r2SCAN+rVV10 calculations in VASP, one candidate at a time, seek an ionisation energy of 7.8 eV (within 0.1 eV) among 14 sheets that contain bismuth. All calculations use structures relaxed earlier with PBE+D3(BJ).

The table lists the band gap of each candidate, as obtained in earlier calculations.

| candidate | form | band gap (eV) |
|---|---|---|
| BiSb3Te6 | single layer | 1.004 |
| Bi2Te3 | 2 layers | 0.757 |
| Bi5SbTe8Se | single layer | 1.053 |
| BiSb3Te5Se | 2 layers | 0.496 |
| MnBiSbTe4 | 2 layers | 0.546 |
| Bi2Te2S | single layer | 1.246 |
| Bi2SbAsTe5Se | single layer | 0.717 |
| Bi2Sb2Te5Se | 2 layers | 0.524 |
| BiI3 | 2 layers | 2.766 |
| BiSbBr6 | 3 layers | 2.699 |
| LiBiCl4 | 2 layers | 3.253 |
| BiSb3Te2Se4 | 2 layers | 0.681 |
| Bi3SbTe6 | single layer | 1.193 |
| MnBi2Te2Se2 | 2 layers | 1.122 |

For sheets that contain bismuth, earlier results link a larger band gap mostly to a higher ionisation energy. The search uses this to choose candidates.

For Bi2Sb2Te5Se, the first candidate, the ionisation energy is 5.0 eV.

Too low, hence a larger band gap. LiBiCl4, at 3.253 eV, gives 7.7 eV.

With the result inside the tolerance of the target, this crystal is the one sought. The search took two runs.